### Finding the right biaxial strain in the (001) plane for the minimum direct gap of SnSiO4 (Cmmm)

The aim was a minimum direct gap of 2.842 eV for SnSiO4 (Cmmm), within 0.030 eV, by adjusting the biaxial strain in the (001) plane. All runs were LDA calculations in GPAW. The calculations can only be run at -3, -2, -1 and 0 %.

Starting at 0 %, I obtained 2.487 eV. The opening run took the setting at one limit of the range and fell short. Every remaining candidate therefore lay on one side, and −1 % came next, giving 2.660 eV. Fitting a straight line to the last two runs points to about −2.1 %. The run at −2 %, as close to that as the settings allow, gave 2.836 eV. So −2 % does the job, giving 2.836 eV against the target of 2.842 eV, and it took three runs.

Below is a summary of each run mentioned above, kept in the order I ran them.

\begin{tabular}{lr}
\hline
strain (\%) & minimum direct gap (eV) \\
\hline
0 & 2.487 \\
-1 & 2.660 \\
-2 & 2.836 \\
\hline
\end{tabular}